Goal: a lattice parameter c of 37.86 Å (within 0.04 Å) for Hf2Nb3N5 (R-3m), to be reached by adjusting the pressure. All runs used r2SCAN in the unnamed plane-wave code. We could run the calculations at 0, 5, 10 and 20 GPa, and at no other settings.

A first calculation at 5 GPa gave 38.42 Å. Since the value was too high and pressure usually shortens the lattice parameters, the setting was moved to 20 GPa. That run gave 37.86 Å. This result was close enough to the target of 37.86 Å, within the tolerance, and the search was finished.